At which share of Al replaced by In does the band gap of GaAlSb2 (R3m) reach 0.35 eV, within 0.03 eV? Calculations with r2SCAN in the unnamed code answer this. The geometries are those obtained by relaxing each crystal with LDA. Runs can only be done at 0, 25, 50 and 75 %. Nothing in between is available.

The first run, at 0 %, gives 0.84 eV. With the first run at an extreme setting giving too high a value, there was only one way to go, and 25 % was run next, giving 0.63 eV. Joining the last two results by a straight line gives about 58 % for the target. At 50 %, the nearest setting, the result is 0.36 eV. This meets the tolerance, which ends the search after three runs.